The search covers 10 crystals of four elements, with the goal of a Young's modulus of 39.0 GPa to within 2.0 GPa. Candidates are calculated one by one with PET-MAD-S 1.6+D3(BJ) as implemented in UPET. The table below lists the mean nearest-neighbour distance of each candidate, taken from earlier calculations.

| candidate | structure | mean nearest-neighbour distance (Å) |
|---|---|---|
| Zn2Cd3HgSe6 | P3m1 | 2.55 |
| Na2TiMoO6 | R3 | 1.93 |
| Zn2Cd4Te3S3 | C2 | 2.51 |
| Ge2SnSe3S3 | P31m | 2.50 |
| In8Te2Se3S3 | P3m1 | 2.65 |
| Mg4Te2SeS | Pmm2 | 2.58 |
| TaNb2VO10 | P1 | 1.80 |
| Al3GaBiAs3 | R3m | 2.48 |
| AlGaIn3Sb5 | Cm | 2.70 |
| ZnAl2P2I2 | Fmm2 | 2.39 |

Earlier results for crystals of four elements show that those with a larger mean nearest-neighbour distance mostly have a lower Young's modulus. This guides the choice of candidates.

For the first candidate, Zn2Cd3HgSe6, the calculated Young's modulus is 47.0 GPa. The value exceeds the target. The next choice is In8Te2Se3S3, which has a larger mean nearest-neighbour distance of 2.65 Å, and the calculation gives 38.2 GPa. This is close enough to the target of 39.0 GPa, and the search among the crystals ends here.